We search 9 crystals that contain antimony for an effective hole mass of 0.345 mₑ within 0.008 mₑ, computing one candidate at a time with PBEsol+D3 in SIESTA 5.4.2. The table below lists the band gap of each candidate, taken from earlier calculations.

```
candidate,structure,band gap (eV)
Al3SbAsP,P3m1,0.439
AlGa2Sb3,P3m1,0.362
Cs2AgSbCl6,Fm-3m,1.099
Ga6SbAs2P3,Cm,0.463
InSbSe3,R3m,0.344
AlIn4SbAs3P,P1,0.314
AlIn4SbAs2P2,C2,0.480
Al4Sb3As,I-42m,1.052
Li3Sb,Fm-3m,0.708
```

We pick candidates with a simple rule that holds for crystals that contain antimony: a larger band gap usually comes with a larger effective hole mass.

For AlIn4SbAs2P2, the first candidate, you obtain 0.094 mₑ. The result lies below the target. You move to a larger band gap and pick Cs2AgSbCl6 (1.099 eV), which yields 0.346 mₑ. That matches the target of 0.345 mₑ, and the search ends after two runs.